**Lattice parameter c of AlBiAsP (Pmm2) as a function of pressure**

At which pressure does AlBiAsP (Pmm2) reach a lattice parameter c of 6.5437 Å, within 0.0020 Å? Runs with SevenNet-l3i5 in SevenNet 0.13.0 answer this. Runs are possible only at 0, 0.5, 1 and 2 GPa.

The first calculation, at 0.5 GPa, returns 6.5554 Å.

As pressure usually shortens the lattice parameters, a value that is too high calls for a step toward 1 GPa. That run gives 6.5450 Å. This result is close enough to 6.5437 Å, and the search ends.